Calculations with PBE+U in SIESTA were used to determine at which pressure the effective hole mass of MnHO2 (P2_1/c) came to 2.83 mₑ, within 0.02 mₑ. Only the settings 0, 4, 8 and 16 GPa were available for the runs.

The first run, at 0 GPa, gave 2.96 mₑ. At the outermost setting the value was too high. This left the settings on one side only, and of these 8 GPa was taken next. It gave 2.66 mₑ. A straight line through the last two runs reached the target at about 3.5 GPa. The nearest available setting was 4 GPa, which gave 2.83 mₑ. The search was therefore finished, having reached 2.83 mₑ within the tolerance.